Biaxial strain in the (11-20) plane as a means to set the volume per atom of Ag2Au3Pd4Sn3 (P-3m1)

The aim here is to find the biaxial strain in the (11-20) plane that gives Ag2Au3Pd4Sn3 (P-3m1) a volume per atom of 17.936 Å³, within 0.040 Å³. All runs use PET-OMat-S, in UPET 0.3.1. Values can be obtained at -2.4, -1.2, 0, +1.2 and +2.4 %, but not in between.

At 0 %, the first run gives 18.104 Å³.

So far the value is too high. It is known that stretching a crystal usually gives it more volume. The search therefore moves to -1.2 %, which gives 17.930 Å³.

With this, the target is reached. Two runs were needed in total.